Search over 13 crystals that contain tungsten. Target formation energy: -2.405 eV/atom within 0.090 eV/atom. Each candidate is a separate PBEsol calculation in VASP 6.6.1. Already available for all candidates: the mean atomic mass.

| candidate | mean atomic mass (u) |
|---|---|
| Co3Ir3W2 (Amm2) | 140 |
| TaW3 (P2/m) | 183 |
| TiWSiC (R3m) | 68 |
| PtIrWMo (Pmm2) | 167 |
| WTeO6 (P2/m) | 51 |
| Nb3VWC5 (R3m) | 57 |
| WTeO6 (P6/mmm) | 51 |
| TiW6 (Fmmm) | 164 |
| WMoB4 (P-3m1) | 54 |
| TiV2WO8 (Pm) | 38 |
| BaWP2O8 (C2/m) | 43 |
| Mg14GaW (Amm2) | 37 |
| Hf2Ta2WC5 (Imm2) | 96 |

Known trend for crystals that contain tungsten: mean atomic mass and formation energy mostly rise together. The choice of candidates follows this.

TiV2WO8 is calculated first. It gives -2.530 eV/atom. The value is too low, so the search moves to a higher mean atomic mass. BaWP2O8 has 43 u, and its result is -2.384 eV/atom. This is the crystal that was looked for. The search ends here.